# Memo: which of the crystals that contain tungsten meets the wanted volume per atom

I am looking for a crystal among 11 crystals that contain tungsten whose volume per atom is 11.676 Å³, give or take 0.300 Å³. Each candidate is calculated separately with SevenNet-0 in SevenNet 0.13.0.

The mean atomic mass is already known for every candidate and is listed below.

```
candidate	structure	mean atomic mass (u)
Co6WMo	P4/mmm	79.2
Ti4WN5	Immm	44.5
WO3	P4/nmm	58.0
WSnO5	Amm2	54.6
WP	I4_1md	107.4
WSn2	P6_222	140.4
ZrHfW3Mo	R3m	152.9
TaW3C2	P6_3/mmc	126.1
TiWN2	P-3m1	64.9
TaCo3Rh3W	P-4m2	106.3
InCuW2O8	P2	56.2
```

Earlier results for crystals that contain tungsten show that those with a higher mean atomic mass mostly have a larger volume per atom. I used this to guide the choice. I began with Ti4WN5. Its volume per atom comes out as 9.715 Å³. That is too low, so the next candidate should have a higher mean atomic mass. I chose TiWN2, whose mean atomic mass is 64.9 u. It gives 9.974 Å³. The value lies below the target, which points to a higher mean atomic mass. The next candidate is Co6WMo, with 79.2 u, and it yields 11.623 Å³. That matches the target of 11.676 Å³, and the search ends after three runs.